The biaxial strain in the (010) plane at which Cs2Pb2I3Br3 (Cmmm) reaches a given density

At which biaxial strain in the (010) plane does the density of Cs2Pb2I3Br3 (Cmmm) reach 4.687 g/cm³, within 0.010 g/cm³? Calculations with PBEsol in VASP answer this. We are restricted to the settings -0.75, 0, +0.75 and +1.5 %, since these are the only ones for which calculations can be run.

Starting at −0.75 %, we find 4.879 g/cm³. The value so far is too high. Since stretching a crystal usually lowers its density, the next setting lies on the side that corrects this, and it is 0 %. It gives 4.814 g/cm³. By a linear estimate from the two latest runs the target lies at about +1.47 %, so the next run is made at +1.5 %, the nearest setting available. It gives 4.687 g/cm³. This is close enough to the target, and no further run is needed.